We search 12 crystals of space group Amm2 for a Young's modulus of 110.4 GPa, within 6.0 GPa, using MACE-MPA-0+D3(BJ) calculations in MACE 0.3.16, one candidate after another.

For each candidate, the volume per atom was obtained in earlier calculations. The values are collected here.

\begin{tabular}{lr}
\hline
candidate & volume per atom (Å³) \\
\hline
In4AsP3 & 26.56 \\
Zn3CdO4 & 13.82 \\
HfTiPb2O6 & 13.56 \\
BaZr2PbO6 & 15.04 \\
Al4AsP3 & 20.71 \\
K2PtIBr3 & 35.53 \\
KScHf2O6 & 13.81 \\
La2I3Cl3 & 31.84 \\
MgTaVO6 & 16.21 \\
GaIn3As4 & 27.32 \\
Sr2HfTiO6 & 13.16 \\
SrZr2PbO6 & 14.48 \\
\hline
\end{tabular}

The choice is guided by earlier results for crystals of space group Amm2, where a lower Young's modulus is mostly found together with a larger volume per atom.

We start with Sr2HfTiO6. Its Young's modulus comes out as 217.5 GPa.

Since the result is too high, we pick a crystal with a larger volume per atom, namely In4AsP3 (26.56 Å³), and get 68.9 GPa.

The last two results, joined by a straight line, point to a volume per atom of about 22.82 Å³. Of those left, Al4AsP3 with 20.71 Å³ is nearest. It yields 109.0 GPa.

Since the result lies within the tolerance, the search is over and this crystal is the one sought.